# Finding the biaxial strain in the (100) plane that gives SrRu2PbO6 (I-42m) a chosen volume per atom

At what biaxial strain in the (100) plane does the volume per atom of SrRu2PbO6 (I-42m) come to 12.910 Å³, give or take 0.020 Å³? This search answers the question with MACE-MPA-0 calculations run in MACE 0.3.16. Runs are available at 0, +0.8, +1.6 and +2.4 % and at no other settings.

The first run, at 0 %, gives 12.703 Å³. The value obtained so far is too low. Since stretching a crystal usually gives it more volume, the next run uses +0.8 %, which gives 12.784 Å³. From the last two results, a linear estimate places the target at roughly +2.04 %. The run at +2.4 %, the nearest available setting, yields 12.955 Å³. Since the results at +0.8 % and +2.4 % bracket the target, we try +1.6 %, which lies between the two, and get 12.868 Å³. No setting reaches the target of 12.910 Å³. It lies between the results for the neighbouring settings +1.6 % and +2.4 %, but neither is within the tolerance. The closest is +1.6 %, with 12.868 Å³. A straight line between the two results would reach the target at about +1.99 %.

For reference, the runs are listed below in the order in which they were made.

```
strain (%)	volume per atom (Å³)
0	12.703
0.8	12.784
2.4	12.955
1.6	12.868
```